# A screen of films with (11-20) faces by electron affinity

The runs below search 12 films with (11-20) faces for one whose electron affinity is 3.41 eV, allowing 0.04 eV either way. Each run covers one candidate and uses PBE in VASP 6.6.1.

For each candidate, the band gap is already known from previous calculations. These values are listed below.

| candidate | crystal structure | film | band gap (eV) |
|---|---|---|---|
| Zn2Hg3Te3Se2(11-20) | R3m | 4.5 Å | 1.528 |
| Li5Ga5Te8S2(11-20) | – | 11 Å, S at the surface | 0.768 |
| Zn3TeSeS(11-20) | P3m1 | 6.1 Å | 1.913 |
| SrPbCl4(11-20) | – | 8 Å, Pb at the surface | 3.489 |
| In2BiSb(11-20) | R3m | 9.5 Å | 0.399 |
| Al2O3(11-20) | R3m | 10.6 Å | 3.267 |
| Zn3Cd2Te2S3(11-20) | R3m | 4.2 Å | 2.347 |
| GaP(11-20) | R-3m | 3.9 Å | 0.718 |
| Si3Ge2Sn2C3(11-20) | R3m | 3.6 Å | 0.755 |
| Mg2Sn2BiAs3(11-20) | – | 9 Å, Bi at the surface | 0.344 |
| Al4SbAs2P(11-20) | P3m1 | 6.1 Å | 0.677 |
| In2Te3(11-20) | R-3m | 4.3 Å | 1.147 |

Among films with (11-20) faces, earlier results suggest that the electron affinity mostly falls as the band gap rises. The search uses this to choose the next candidate.

First, Si3Ge2Sn2C3(11-20) is calculated. Its electron affinity is 4.03 eV. That is above the target. The next candidate therefore has a larger band gap: Zn3TeSeS(11-20), at 1.913 eV, which gives 3.70 eV. Drawing a straight line through the last two points gives a band gap of roughly 2.931 eV for the target, and the nearest remaining candidate, Al2O3(11-20) (3.267 eV), yields 3.42 eV. The search stops here, since this crystal is the one that was looked for.